We have 10 elemental crystals to choose from. We want one with a maximum zone-centre phonon frequency without LO shift of 83 cm⁻¹, give or take 8 cm⁻¹. Each candidate is calculated in turn with LDA in VASP.

Here is the volume per atom of each candidate, as found in earlier calculations.

| candidate | volume per atom (Å³) |
|---|---|
| P (Cmce) | 17.5 |
| Bi (I4_1/amd) | 31.7 |
| Te (P3_221) | 31.5 |
| Zr (hcp) | 21.9 |
| Au (hcp) | 16.7 |
| Se (P3_121) | 23.0 |
| Y (hcp) | 29.9 |
| Al (P6_3/mmc) | 16.0 |
| Ag (hcp) | 16.1 |
| Ge (Ia-3) | 20.7 |

We can lean on earlier results for elemental crystals. In those, crystals with a larger volume per atom mostly had a lower maximum zone-centre phonon frequency without LO shift. The choice follows this trend.

1. Our first calculation is for Al. It gives 317 cm⁻¹.
2. The result is too high. We move to a larger volume per atom and take Y (29.9 Å³). It gives 148 cm⁻¹.
3. We are above the target. So we look for a larger volume per atom. Bi, at 31.7 Å³, gives 81 cm⁻¹.

Target met: Bi comes out at 81 cm⁻¹. In total we made three runs.